**Searching crystals that contain bismuth for a given formation energy**

Out of 12 crystals that contain bismuth, we want the one with a formation energy of -1.24 eV/atom, within 0.10 eV/atom. Candidates are calculated in turn with vdW-DF-cx, using SIESTA. Earlier calculations give the volume per atom of each candidate. The table below lists them.

| candidate | structure | volume per atom (Å³) |
|---|---|---|
| Bi2Te2Se | R-3m | 32.9 |
| BiSbO4 | Cmmm | 14.9 |
| AlRuBi2O6 | P4/mmm | 11.6 |
| LaAl2BiO6 | P4/nbm | 10.9 |
| GeBi2Te2S2 | Imm2 | 29.9 |
| TaBiO4 | Cmmm | 14.4 |
| Ge2BiSbSe5 | R3m | 26.8 |
| ZnCdBi4 | F222 | 32.4 |
| HgBi3 | I4/mmm | 28.9 |
| Bi2Te | P-3m1 | 34.4 |
| VAlBi | P3_112 | 18.6 |
| AlFeBi2O6 | C2/m | 11.1 |

For crystals that contain bismuth, earlier results point to a pattern: when the volume per atom is larger, the formation energy is mostly higher as well. We choose candidates with that in mind.

For TaBiO4, the first candidate, the formation energy is -2.21 eV/atom. Since that is too low, we choose Ge2BiSbSe5, with a larger volume per atom of 26.8 Å³, and obtain -0.30 eV/atom. Fit a straight line to the last two results and the target falls at a volume per atom of roughly 20.7 Å³. We take VAlBi, with 18.6 Å³, and get 0.24 eV/atom. VAlBi broke the pattern and moved away from the target. Volume per atom is only a guide, and we continue the search. Since that is too high, we choose BiSbO4, with a smaller volume per atom of 14.9 Å³, and obtain -1.22 eV/atom. That matches the target -1.24 eV/atom within the tolerance, so this is the crystal we wanted.